Among 10 crystals of space group Fm-3m that contain oxygen, we search for one with a longitudinal speed of sound of 9.5 km/s, within 0.1 km/s. Candidates are calculated one at a time with HSE06 in the unnamed code.

Each candidate's mean nearest-neighbour distance, as obtained in earlier calculations, is given in the table.

```json
[
  {"candidate": "Ba2AlRuO6", "mean nearest-neighbour distance (Å)": 2.1292},
  {"candidate": "Ca2AlRuO6", "mean nearest-neighbour distance (Å)": 2.0340},
  {"candidate": "Ba2TaGaO6", "mean nearest-neighbour distance (Å)": 2.1681},
  {"candidate": "KBaV2O6", "mean nearest-neighbour distance (Å)": 2.0760},
  {"candidate": "KBaTa2O6", "mean nearest-neighbour distance (Å)": 2.1847},
  {"candidate": "Ba2TiTaO6", "mean nearest-neighbour distance (Å)": 2.1833},
  {"candidate": "Mg2Sc6O", "mean nearest-neighbour distance (Å)": 2.4425},
  {"candidate": "Ca2SiGeO6", "mean nearest-neighbour distance (Å)": 1.9486},
  {"candidate": "Sr2ZrPdO6", "mean nearest-neighbour distance (Å)": 2.1432},
  {"candidate": "Ba2ZrPdO6", "mean nearest-neighbour distance (Å)": 2.1835}
]
```

Among crystals of space group Fm-3m that contain oxygen, a larger mean nearest-neighbour distance has mostly gone with a lower longitudinal speed of sound in earlier results. The search uses this as a guide.

The longitudinal speed of sound of Ba2TiTaO6, the first candidate, comes out as 6.5 km/s. The value is below the target. A candidate with a smaller mean nearest-neighbour distance, Ca2SiGeO6 at 1.9486 Å, gives 9.5 km/s. This crystal satisfies the target within tolerance and is the one sought.